**Which share of C replaced by Si gives C (diamond) the wanted mean nearest-neighbour distance**

I looked for the share of C replaced by Si at which the mean nearest-neighbour distance of C (diamond) comes to 1.694 Å, within 0.040 Å, using PBEsol in GPAW. Runs are possible only at 0, 25, 50, 87.5 and 100 %.

At 50 %, the first run gives 1.890 Å. Too high. One point does not tell which way to move, so the next run is at 0 % and gives 1.538 Å. The last two runs give a linear estimate of about 22 %. The next run is at 25 %, the nearest setting, and gives 1.685 Å. That is within the tolerance of the target, so the search ends here.